# Finding a target minimum direct gap among crystals that contain silver

Goal: a minimum direct gap of 2.636 eV, to within 0.090 eV. The candidates are 14 crystals that contain silver. PBE calculations in VASP 6.6.1 are run for one at a time.

We already have the mean atomic mass for all candidates:

```
candidate    structure  mean atomic mass (u)
Na4AgCl5          Immm                    38
NbAgN2            R-3m                    57
In2Ag4BrCl5       P3m1                    77
Ag3Bi2SbS6       P-3m1                    88
Na3Ag2Cl5         R-3m                    46
KAg2PS4          I-42m                    52
LiAg3I4           C2/m                   105
Hf2InAgO6        I-42m                    68
AlGaAg2O4        P-6m2                    47
LaAgTe2           R-3m                   125
LiAg3O2           Ibam                    60
LiAgCl2         P4/mmm                    46
LiAg3O2           R-3m                    60
AlAgSeS             Cc                    61
```

A rule from earlier results applies to crystals that contain silver. Those with a higher mean atomic mass mostly have a smaller minimum direct gap. So the mean atomic mass guides the choice.

1. First up: AlAgSeS, with a minimum direct gap of 1.456 eV.
2. That is too low. So a crystal with a lower mean atomic mass comes next: Na4AgCl5, whose mean atomic mass is 38 u. It gives 3.041 eV.
3. That is too high. So a crystal with a higher mean atomic mass comes next: KAg2PS4, whose mean atomic mass is 52 u. It gives 2.036 eV.
4. The value is below the target. Next is Na3Ag2Cl5, with a lower mean atomic mass of 46 u. It gives 2.647 eV.

This is within the tolerance. It is the crystal we were looking for.